### Solution sheet: band gap of crystals of space group P2_1/m

The candidates are 8 crystals of space group P2_1/m. The goal is a band gap of 0.925 eV, within 0.040 eV. We calculate the band gap of one candidate after another, with r2SCAN+D3(BJ) in VASP 6.6.1. Before these calculations, the structures were relaxed with PBE+D3(BJ). Each candidate's mean atomic mass is known in advance. It is given below.

```
candidate	mean atomic mass (u)
SbSI	94
SbP2	61
Sn2SeS3	69
SnSeS	77
SnP2	60
In2SeS	85
BiSbTe3	143
GeSeS	61
```

Among crystals of space group P2_1/m, earlier results link mean atomic mass and band gap. A higher mean atomic mass mostly means a larger band gap. We pick candidates on that basis.

First candidate: In2SeS. Result: 1.030 eV. The value is too high. A lower mean atomic mass should help, so we try SnSeS (77 u). It gives 0.918 eV. This crystal fits. The search stops here.